Searching crystals of four elements for a given formation energy

This search goes through 10 crystals of four elements for a formation energy of -1.6363 eV/atom, within 0.0600 eV/atom. PBEsol calculations in the unnamed plane-wave code treat one candidate at a time. The table lists the mean nearest-neighbour distance of each candidate, taken from earlier calculations.

| candidate | structure | mean nearest-neighbour distance (Å) |
|---|---|---|
| VPbN2F2 | Pm | 1.96 |
| Ge8Te4SeS3 | R-3m | 2.78 |
| GeSn2Te2Se2 | C2/m | 2.84 |
| In2Ag3BiO6 | C2/m | 2.10 |
| NbSn2BiO6 | Amm2 | 2.03 |
| Co2PdRuSi8 | Pmmm | 2.32 |
| Ni4CuAgBi2 | Pm | 2.47 |
| Ge8Te4Se3S | C2/m | 2.80 |
| CrW2MoN4 | Cm | 2.09 |
| Lu2VAsO8 | I-4m2 | 1.79 |

The choice is guided by earlier results for crystals of four elements: where the mean nearest-neighbour distance is larger, the formation energy is mostly higher as well.

Lu2VAsO8 comes first. Its formation energy is -2.7250 eV/atom. That is too low, so the next candidate has a larger mean nearest-neighbour distance: Co2PdRuSi8, at 2.32 Å. It gives -0.4699 eV/atom. A linear estimate from the last two results gives a mean nearest-neighbour distance of about 2.05 Å. The closest remaining candidate is NbSn2BiO6, with 2.03 Å. It gives -1.6703 eV/atom. A match. Search finished after three runs.